Task: find the biaxial strain in the (10-10) plane at which the strain normal to the plane of Li8SnO6 (R-3) reaches −0.835 %, within 0.200 %. Each trial is a rigid-ion Morse calculation in LAMMPS 22 Jul 2025. You may choose from -2, -1, +1 and +2 %, and no other settings are possible.

The first run, at −2 %, gives 2.173 %. So far the result is too high, and it is known that a crystal that is stretched in a plane usually gets thinner across it. The search therefore continues with −1 % and obtains 1.043 %.

Next, a linear estimate from the last two runs gives about +0.7 %, so the run is made at +1 %. It gives −0.953 %. Since this is within the tolerance, no further runs are needed. In total the search took three runs.

In the table that follows, the runs described above are given in the same order as they were run.

| strain (%) | normal strain (%) |
|---|---|
| −2 | 2.173 |
| −1 | 1.043 |
| 1 | −0.953 |